# Candidates for a target band gap among crystals that contain strontium

Objective: identify which of 12 crystals that contain strontium has a band gap of 2.6 eV, within 0.1 eV. The band gap is calculated with LDA in FLEUR, one candidate at a time. Structural relaxation was done separately, with r2SCAN, prior to these calculations. The candidates and their known mean atomic mass values are as follows.

| candidate | structure | mean atomic mass (u) |
|---|---|---|
| SrPtGe3 | I4mm | 100.12 |
| SrPd2Sb2 | I4/mmm | 108.80 |
| SrSbH | R3m | 70.13 |
| SrNbO3 | cubic perovskite | 45.70 |
| SrSiO3 | cubic perovskite | 32.74 |
| SrGa2Se4 | Cccm | 77.56 |
| SrSnO3 | cubic perovskite | 50.87 |
| Sr2NbAlO6 | Fm-3m | 39.11 |
| SrHf5 | P2/m | 163.34 |
| Sr4La | R-3m | 97.88 |
| Sr6GeO8 | Fm-3m | 48.42 |
| Sr2ZrTiO6 | I4/m | 41.03 |

Among crystals that contain strontium, mean atomic mass and band gap mostly move in opposite directions in earlier results: a higher mean atomic mass goes with a smaller band gap. The search uses this.

Sr6GeO8 is calculated first. Its band gap is 1.5 eV. The result is below the target, so the next candidate has a lower mean atomic mass: SrSiO3, at 32.74 u. It gives 2.8 eV. From a straight line through the two latest results, the target corresponds to a mean atomic mass of about 35.15 u. The next candidate is Sr2NbAlO6, at 39.11 u, with a result of 3.0 eV. Against the rule of thumb, Sr2NbAlO6 moved the result away from the target. The mean atomic mass does not determine the outcome alone. The search goes on. To bring the value down, a crystal with a higher mean atomic mass is taken: SrNbO3, at 45.70 u. Its result is 0.0 eV. The last value is too low. Moving to a lower mean atomic mass, the next candidate is Sr2ZrTiO6, with 41.03 u. It gives 2.6 eV. This crystal is the one sought. The search is complete.